**What biaxial strain in the (001) plane gives HfNiSi (half-Heusler) the wanted mean nearest-neighbour distance**

Aim of these runs: find the biaxial strain in the (001) plane at which the mean nearest-neighbour distance of HfNiSi (half-Heusler) comes to 2.4812 Å within 0.0010 Å. Method: PET-OMat-S, program: UPET. Runs are possible at -2.25, -1.5, -0.75 and 0 % only, so I have to work with those points.

At −2.25 % the first run gives 2.4733 Å.

The value so far is too low. Since stretching a crystal usually moves its atoms apart, I moved to −1.5 %, which gives 2.4813 Å.

This is close enough to 2.4812 Å, and the search ends.

From interpolation between the runs, 2.4812 Å itself would fall at about −1.509 %.